# Adjusting the share of As replaced by P until AlInAs2 (Cm) has the required formation energy

I looked for the share of As replaced by P at which the formation energy of AlInAs2 (Cm) hits -0.357 eV/atom (tolerance 0.004 eV/atom), using PET-OMAD-S in UPET 0.3.1. Runs are only available at 0, 16.7, 50, 83.3 and 100 %.

The first run, at 16.7 %, gives -0.309 eV/atom. That is too high, and one run doesn't tell which way to go, so I tried 50 %: -0.331 eV/atom. A linear estimate from the last two runs points to about 89 %, so I ran the nearest setting, 83.3 %: -0.355 eV/atom. That meets the target of -0.357 eV/atom within the tolerance, so no further runs are needed.